Searching crystals of space group P3m1 for a target Fermi velocity

Among 12 crystals of space group P3m1, I looked for one with a Fermi velocity of 3.53 ×10⁵ m/s, within 0.10 ×10⁵ m/s. I calculated the Fermi velocity with PBE in Quantum ESPRESSO 7.5, one candidate at a time. I took the crystal structures as relaxed with PBEsol and did not relax them again.

The mean atomic mass of each candidate was already known. I list it below.

| candidate | mean atomic mass (u) |
|---|---|
| SiPbBi2 | 163.3 |
| Mn2SeS | 55.2 |
| Co2TeO | 65.4 |
| FeCoNi | 57.8 |
| Co2IN | 64.7 |
| Ni2BrN | 52.8 |
| CoCuPt | 105.9 |
| GaAuTeSe | 118.3 |
| InBSb2 | 92.3 |
| NiCuRu | 74.4 |
| TiWCN | 64.4 |
| MnCoPt2 | 126.0 |

The choice of candidates follows earlier results for crystals of space group P3m1: there, those whose mean atomic mass is higher mostly have a Fermi velocity that is higher as well.

1. For the first candidate, SiPbBi2, I obtained 6.55 ×10⁵ m/s.
2. Too high. I picked InBSb2 next, with a lower mean atomic mass of 92.3 u, and obtained 4.76 ×10⁵ m/s.
3. That is too high, so I moved to a crystal with a lower mean atomic mass: FeCoNi, at 57.8 u. It gave 2.52 ×10⁵ m/s.
4. A straight line through the last two results puts the target at a mean atomic mass of about 73.4 u. Of the candidates left, NiCuRu comes nearest with 74.4 u, and it gave 3.10 ×10⁵ m/s.

The search ended with no crystal found. From the rule I followed and the values collected so far, I expected the mean atomic mass of the wanted crystal to fall between 74.4 u and 92.3 u. No candidate left untried has a mean atomic mass in that interval. Of the crystals I did compute, NiCuRu came closest, with 3.10 ×10⁵ m/s.